The task: find the share of Ti replaced by V at which the lattice parameter c of TiB2 (P6/mmm) comes to 3.170 Å, within 0.010 Å. The runs use LDA in VASP 6.6.1. We may pick from 0, 33.3, 66.7 and 100 %. No other setting can be run.

The first run, at 100 %, gives 2.964 Å. The first run used the setting at one end of the range. Its result was too low. Only settings on one side remain, so 33.3 % comes next. It gives 3.096 Å.

That step went the right way, but not far enough. So 0 %, further on, comes next. It gives 3.164 Å. The result matches 3.170 Å within the tolerance. We stop here.

Here are the runs, in the order in which they were carried out.

```
share replaced (%)  c (Å)
100                 2.964
33.3                3.096
0                   3.164
```